Among 10 crystals of space group P3m1, the search looks for a product of resistivity and mean free path of 18.1 ×10⁻¹⁶ Ω m², allowing 1.0 ×10⁻¹⁶ Ω m². Each candidate is calculated separately with PBE in GPAW. Earlier calculations give the Fermi velocity of each candidate:

```
candidate  mean Fermi velocity (×10⁵ m/s)
TiWC                                  2.2
ZrWC                                  2.1
AlPtIr                                7.0
NbSiC2                                2.9
VMoC                                  4.5
TaWC                                  6.6
TiMoC                                 2.0
ZrWGe                                 3.6
TaWGe                                 4.5
TiCrC                                 1.8
```

Earlier results for crystals of space group P3m1 show that those with a higher Fermi velocity mostly have a smaller product of resistivity and mean free path. This guides the choice of candidates.

First, ZrWC is calculated. Result: 42.0 ×10⁻¹⁶ Ω m².

The result exceeds the target. Next comes VMoC, whose Fermi velocity is higher at 4.5 ×10⁵ m/s. Result: 9.8 ×10⁻¹⁶ Ω m².

The last two results define a straight line that reaches the target at a Fermi velocity of about 3.9 ×10⁵ m/s. The next candidate, ZrWGe (3.6 ×10⁵ m/s), gives 17.6 ×10⁻¹⁶ Ω m².

With this result inside the tolerance, the crystal is identified and the search is complete after three runs.